Among 11 crystals that contain aluminium, I looked for one with a transverse speed of sound of 4.885 km/s, give or take 0.100 km/s. Each candidate was calculated separately with PET-MAD-S 1.6+D3(BJ) in UPET 0.3.1.

From earlier calculations we already know the volume per atom of every candidate:

```
candidate        structure  volume per atom (Å³)
Al2AsP               P-4m2                21.384
AlGa3In2As3P3           P1                22.891
AlIn4Sb5               R3m                33.288
YSc4AlN6                Pm                11.327
AlIn2As2P               Cm                25.174
AlIn4As5               R3m                26.853
Al4AsP3                 Pm                20.847
Al2SbAs                R3m                25.763
AlP            zinc blende                20.238
Al2BP2N               P3m1                13.890
AlSb           zinc blende                29.110
```

Earlier results for crystals that contain aluminium show that a larger volume per atom mostly goes with a lower transverse speed of sound, so that's a useful guide for picking the next candidate. AlSb comes first, at 2.487 km/s. Too low means going to a smaller volume per atom. For Al2BP2N (volume per atom 13.890 Å³) the result is 5.125 km/s. Since the result is above the target, I picked a crystal with a larger volume per atom, AlP with 20.238 Å³, and got 4.503 km/s. After three runs, I have to report that the search came up empty. The results and the search rule both point to a volume per atom somewhere between 13.890 Å³ and 20.238 Å³, and there's no untried candidate in that interval. Al2BP2N's value of 5.125 km/s was the nearest we got.